Which of 9 crystals that contain tellurium gives a formation energy of -0.48 eV/atom? We accept results within 0.02 eV/atom. Calculations use PET-OMAD-S in UPET, one candidate at a time.

Each candidate comes with a known mean atomic mass, shown here.

| candidate | mean atomic mass (u) |
|---|---|
| ZnCd3Te2Se2 (Pm) | 101.97 |
| SbTe (P6_3/mmc) | 124.68 |
| GeBiTe2 (R-3m) | 134.20 |
| GaIn2Te2Se (P3m1) | 105.59 |
| ZnCd3Te3Se (R3m) | 108.05 |
| LiAuTe (Fddd) | 110.50 |
| CdCu2GeTe4 (I-42m) | 102.82 |
| Cd3Te2S (I-4m2) | 104.08 |
| Zn6Te2SeS3 (P31m) | 68.55 |

In earlier results for crystals that contain tellurium, candidates whose mean atomic mass is higher mostly have a formation energy that is higher. We rely on this when choosing.

The first candidate is GeBiTe2. Its formation energy comes out as -0.09 eV/atom.

Above target. The next choice is Cd3Te2S, with a lower mean atomic mass of 104.08 u. Its result is -0.44 eV/atom.

Drawing a straight line through the last two results gives a mean atomic mass of about 100.64 u. We pick ZnCd3Te2Se2, whose mean atomic mass of 101.97 u is closest. It gives -0.47 eV/atom.

The result is close enough to the target. So this crystal is the one we wanted.